The task is to determine the strain along [0001] under uniaxial stress that brings the band gap of Mo2TeSe2S (P3m1) to 0.378 eV ± 0.010 eV, by calculations with PBE+D3(BJ) in VASP 6.6.1. Only the settings -2.25, -1.5, -0.75 and 0 % can be computed.

Run one is made at 0 % and gives 0.454 eV.

A value too high at the extreme setting leaves settings on one side only. Of these, -0.75 % comes next. Its result is 0.403 eV.

The value moved toward the target without reaching it, so the search continues to -2.25 %. There the result is 0.294 eV.

With the target between the values at -2.25 % and -0.75 %, the search moves to -1.5 %, which gives 0.350 eV.

No available setting reaches the target of 0.378 eV within the tolerance. It lies between the results for the neighbouring settings -1.5 % and -0.75 %. The closer of these is -0.75 %, which gives 0.403 eV. By linear interpolation, the target would be reached at about -1.10 %.

For reference, the runs are tabulated below in the sequence in which they were carried out.

| strain (%) | band gap (eV) |
|---|---|
| 0 | 0.454 |
| -0.75 | 0.403 |
| -2.25 | 0.294 |
| -1.5 | 0.350 |